### Candidates with a given density from crystals that contain germanium

The target is a density of 3.5 g/cm³, with a tolerance of 0.3 g/cm³, among 8 crystals that contain germanium. Each candidate is calculated in turn with r2SCAN in VASP. Known values of mean atomic mass for all candidates are listed here.

```
candidate	structure	mean atomic mass (u)
HfMnIrGe	F-43m	124.6
Ta2SiGe	Pmmm	115.7
SiGe5Sn4	R3m	86.6
Ni2Ge	Pnma	63.3
GeSnSb2TeSe4	Cm	97.6
Ge2TeSe	Cm	88.0
Nb4Co4Si3Ge	P-43m	63.7
SiGe3O8	C2	31.2
```

Within crystals that contain germanium, earlier results point to a higher density for those with a higher mean atomic mass, in most cases. This serves as a guide in the search.

Starting with HfMnIrGe, the calculation gives 14.2 g/cm³.

With the result too high, SiGe3O8 follows, having a lower mean atomic mass of 31.2 u. It gives 3.6 g/cm³.

With this result, the search has found its crystal.